Finding the strain along [0001] under uniaxial stress at which GaN (wurtzite) reaches a target density

At which strain along [0001] under uniaxial stress does GaN (wurtzite) attain a density of 6.163 g/cm³ within 0.006 g/cm³? I address this question with LDA in CP2K. The settings available to me were -1.6, -0.8, 0, +0.8 and +1.6 %, and I have no results in between.

I start at -1.6 % and obtain 6.253 g/cm³. At this point my result was too high. It is known that stretching a crystal usually lowers its density, so the next setting I chose was -0.8 %, and it yielded 6.224 g/cm³. Following a straight line through the last two runs, the target should lie near +0.88 %. The nearest available setting, +0.8 %, gives 6.165 g/cm³. The run at +0.8 % gives 6.165 g/cm³ and thus meets the target. In total, I needed three runs.